Screening crystals of space group P4/nmm by maximum zone-centre phonon frequency without LO shift

The aim is to find, among 11 crystals of space group P4/nmm, a crystal whose maximum zone-centre phonon frequency without LO shift is 305 cm⁻¹ within 10 cm⁻¹. We calculate one candidate after another, using PET-OMAD-S in UPET 0.3.1. The mean atomic mass of each candidate is already known and is listed below.

```
candidate  mean atomic mass (u)
CsMgBi                    122.1
WS3                        70.0
HfCd                      145.4
SnPbTe2                   145.3
LaClO                      63.5
HfPdSiP                    86.0
HfTaN                     124.5
AgMo                      101.9
NaAlSi                     26.0
LiBe2CdGe                  42.0
PbIF                      117.7
```

Within crystals of space group P4/nmm, earlier results show the mean atomic masses and maximum zone-centre phonon frequencies without LO shift mostly moving in opposite directions, with a higher mean atomic mass usually meaning a lower maximum zone-centre phonon frequency without LO shift. This is what guides our choice.

SnPbTe2 goes first, with a maximum zone-centre phonon frequency without LO shift of 102 cm⁻¹. Since this falls short, the next candidate should have a lower mean atomic mass. We take HfPdSiP, with 86.0 u, and get 298 cm⁻¹. So this is the crystal in question, and no further candidates need to be checked.